### Search over biaxial strain in its plane for a chosen minimum direct gap of MgAl2H8 (single layer)

Search over biaxial strain in its plane for MgAl2H8 (single layer): the minimum direct gap should come to 4.48 eV within 0.01 eV. Calculations: PBEsol, CP2K. Calculations can be done at 0, +0.5, +1 and +1.5 % only.

Run 1 at 0 % yields 4.60 eV. First run at an extreme setting: the value is too high. All remaining settings lie on one side of it. Next is +0.5 %, with a result of 4.54 eV. The last two points put the target near +1.00 % on a straight line. Run at +1 %, the nearest available, gives 4.48 eV. This meets the target within the tolerance, and no further runs are needed.